Mean nearest-neighbour distance of Hf2TiNbC4 (C2/m) as a function of biaxial strain in the (100) plane

This search looks for the biaxial strain in the (100) plane that gives Hf2TiNbC4 (C2/m) a mean nearest-neighbour distance of 2.228 Å, with a tolerance of 0.002 Å. All runs use PET-OMat-S in UPET. Runs are available only at -1.6, -0.8, 0, +0.8 and +1.6 %.

The run at +0.8 % comes first and gives 2.253 Å. So far the value was too high. The next setting, -0.8 %, lies on the side indicated by the fact that stretching a crystal usually moves its atoms apart. Its result was 2.235 Å.

A straight line through the last two runs reaches the target at about -1.42 %. The nearest available setting, -1.6 %, gives 2.227 Å. This meets the target of 2.228 Å within the tolerance, and the search stops after three runs.